### Finding the pressure at which LiScAg2Cl6 (Fm-3m) reaches a target lattice parameter a

At which pressure does the lattice parameter a of LiScAg2Cl6 (Fm-3m) reach 9.420 Å, within 0.020 Å? Calculations with MACE-MPA-0 in MACE 0.3.16 answer this. Calculations can be done at 0, 1.5, 3, 4.5 and 6 GPa and at no other setting.

A first calculation at 0 GPa yields 9.796 Å. It is known that pressure usually shortens the lattice parameters. With the current value too high, the search continues at 3 GPa, which yields 9.566 Å. A straight line through the two latest results crosses the target near 4.9 GPa. The closest available setting is 4.5 GPa, and it yields 9.482 Å. The last two runs, joined by a straight line, point to about 5.6 GPa. At 6 GPa, the nearest setting available, the result is 9.407 Å. The result lies close enough to 9.420 Å, so the search stops after four runs.